## Finding the share of As replaced by P that gives Zn2AsBr (P2) a chosen density

The task here is to find the share of As replaced by P at which the density of Zn2AsBr (P2) comes to 4.83 g/cm³, within 0.02 g/cm³. We answer it by calculation with PBEsol in VASP. We are restricted to the settings 0, 33.3, 66.7 and 100 %, since these are the only ones for which calculations can be run.

The search starts at 0 %, where the calculation gives 5.28 g/cm³. A value that is too high at the very edge of the range leaves only one side to search. Of the settings on that side, 66.7 % comes next. It gives 4.99 g/cm³.

This is closer, but not yet close enough. Going further in the same direction, to 100 %, we obtain 4.83 g/cm³. The target of 4.83 g/cm³ is thus met within the tolerance, and the search ends.